Finding the right share of Sc replaced by Al for a target lattice parameter a of YSc5N6 (C2/m)

For YSc5N6 (C2/m), which share of Sc replaced by Al brings the lattice parameter a to 15.97 Å, give or take 0.06 Å? We find out by running MACE-MPA-0 in MACE. Only the settings 0, 20, 60, 80 and 100 % can actually be computed here.

A first run at 20 % comes out at 16.72 Å. That is too high, and one run cannot tell us which way to go, so we try 0 % next. It gives 16.86 Å. The last step went the wrong way, and a run at 80 %, on the other side, gives 15.93 Å. This is within the tolerance, and no further runs are needed.